At which biaxial strain in the (0001) plane does the volume per atom of LaRu3Si2 (P6/mmm) come to 16.86 Å³, within 0.02 Å³? Runs with PBE in CP2K were made to find out. The set of settings was fixed in advance at -2.4, -1.6, -0.8 and 0 %, so runs could be made at these values only.

The first run, at 0 %, gave 16.98 Å³. The result up to this point was too high, and stretching a crystal usually gives it more volume. The search therefore went on with -1.6 %, which gave 16.73 Å³. A linear estimate from the last two runs put the target at about -0.77 %. The run was made at -0.8 %, the nearest available, and gave 16.85 Å³. That met the target of 16.86 Å³ within the tolerance, so the search stopped.

The runs were made in the following order.

```
strain (%)  volume per atom (Å³)
0                          16.98
-1.6                       16.73
-0.8                       16.85
```